At which strain along [100] under uniaxial stress does the density of Ta3Ir4MoSi4 (Pm) come to 14.286 g/cm³, within 0.008 g/cm³? This was determined from PET-OMat-S calculations in UPET. Only the settings -3, -2, -1 and 0 % are accessible in the present set of runs.

We started at 0 %, which gives 14.220 g/cm³. At this stage the result was too low. It is known that stretching a crystal usually lowers its density, so −1 % was chosen next, giving 14.260 g/cm³. A straight line through the last two runs reaches the target at about −1.7 %. The nearest available setting, −2 %, gives 14.301 g/cm³. Linear interpolation between the results for the adjacent settings −2 % and −1 % reaches the target of 14.286 g/cm³ at about −1.6 %, but no available setting lies there. Both results fall outside the tolerance, and the closer one, 14.301 g/cm³, belongs to −2 %.